Looking among films that contain indium for a set surface energy

One at a time, 11 films that contain indium are calculated with r2SCAN in VASP until one has a surface energy of 0.69 J/m², within 0.05 J/m².

The mean nearest-neighbour distance of every candidate is already known from earlier calculations. The values are these.

| candidate | crystal structure | film | mean nearest-neighbour distance (Å) |
|---|---|---|---|
| ScInO3(11-20) | P3m1 | 8.4 Å | 2.0455 |
| Al3GaIn2As3P3(010) | Cm | 6.1 Å | 2.3929 |
| In2O3(100) | C2/m | 5.8 Å | 2.0898 |
| InTlTe2(101) | I4/mcm | 10.9 Å | 2.9105 |
| AlIn2P3(010) | Cc | 3.5 Å | 2.3860 |
| LiInO2(110) | I4_1/amd | 9.2 Å | 1.9975 |
| YScInN3(100) | C2/m | 14.7 Å | 2.2133 |
| InAlSb2(11-20) | R3m | 9.0 Å | 2.7069 |
| In4CdP4Se(11-20) | R3m | 6.3 Å | 2.5267 |
| Ga2InAs3(010) | Imm2 | 18.7 Å | 2.4742 |
| AlInTl2Se4(100) | I-42m | 8.0 Å | 2.6534 |

In earlier results for films that contain indium, the surface energy was mostly lower where the mean nearest-neighbour distance was larger. This rule, limited to films that contain indium, informs the selection. First candidate: InTlTe2(101). It gives 0.36 J/m². Too low. The next candidate should have a smaller mean nearest-neighbour distance, so InAlSb2(11-20) (2.7069 Å) is tried. It gives 0.51 J/m². On a linear estimate the target needs a mean nearest-neighbour distance of about 2.4626 Å. Among the remaining candidates, Ga2InAs3(010) is closest at 2.4742 Å. Its result is 0.68 J/m². This is the crystal in question, and the search ends.